# Finding the strain along [0001] under uniaxial stress that gives AuPdSn2 (P-3m1) a target volume per atom

We determine the strain along [0001] under uniaxial stress at which AuPdSn2 (P-3m1) has a volume per atom of 21.00 Å³. The tolerance is 0.01 Å³. Calculations use PBEsol as implemented in GPAW. Calculations are available only at -1, 0, +1 and +2 %.

Our first run uses 0 % and returns 20.92 Å³.

The current result is too low. It is known that stretching a crystal usually gives it more volume. This points to +2 %, which yields 21.04 Å³.

Fitting a straight line to the last two points gives roughly +1.3 %. The nearest setting we can use is +1 %. It returns 20.98 Å³.

The search ends without a setting inside the tolerance. The target, 21.00 Å³, falls between the results of the neighbours +1 % and +2 %. Of these, +1 % is closer, at 20.98 Å³. A linear estimate places the target at about +1.3 %.